We have 13 crystals of space group P-6 to choose from. We want one with a mean nearest-neighbour distance of 2.4491 Å, give or take 0.0300 Å. Each candidate is calculated in turn with PBEsol in VASP 6.6.1. Here is the mean atomic mass of each candidate. These values are already known.

```
candidate    mean atomic mass (u)
Sc3V3N8                      28.6
Pd3W3Si2Ge                  111.1
Ni6As2P                      59.2
Ta3Ir3SiGe2                 143.7
ZrHf2W3N6                    90.3
HfMoN2                       75.6
TaMoN2                       76.2
VRu2N3                       49.2
Ti3CrW2N6                    53.9
TaWCN                        97.7
TaNbC2                       74.5
Ti3Si3N8                     24.3
Ti3Co3Si2Ge                  49.9
```

Earlier results give us a rule of thumb for crystals of space group P-6. When the mean atomic mass is higher, the mean nearest-neighbour distance is mostly larger too. This guides which candidate we try.

Our first calculation is for HfMoN2. It gives 2.0521 Å. We are below the target. So we look for a higher mean atomic mass. Ta3Ir3SiGe2, at 143.7 u, gives 2.5005 Å. This is too high, so we go to a crystal with a lower mean atomic mass. That is Pd3W3Si2Ge, with 111.1 u. Its result is 2.4454 Å. So the search ends here, after three runs. This is the crystal we wanted.